Which of 11 crystals of space group R3m reaches a maximum zone-centre phonon frequency without LO shift of 854 cm⁻¹, to within 20 cm⁻¹? Candidates are calculated in turn with PET-OMAD-S in UPET 0.3.1. Values of the mean nearest-neighbour distance, known from earlier calculations, are given for each candidate in the table below.

```
candidate     mean nearest-neighbour distance (Å)
Al3In2As5                                  2.4894
GaCdSbSe                                   2.5537
NbSiGeC                                    2.0545
Si3Sn2C5                                   1.9508
Zn3Be2Te3Se2                               2.4035
PtPbTeSe                                   2.7490
Ga3Sb4As2P5                                2.4896
Zn5Te2Se2S                                 2.4550
AlInP2                                     2.4085
ScAgSeS                                    2.6395
Cd2TeS                                     2.5957
```

For crystals of space group R3m, earlier results link a larger mean nearest-neighbour distance with a lower maximum zone-centre phonon frequency without LO shift in most cases, which indicates where to look next. Calculation starts with GaCdSbSe, whose maximum zone-centre phonon frequency without LO shift comes out at 221 cm⁻¹. The next candidate, Si3Sn2C5, has a smaller mean nearest-neighbour distance of 1.9508 Å, chosen because the last result was too low. Its result is 859 cm⁻¹. This crystal is the one sought, which ends the search after two runs.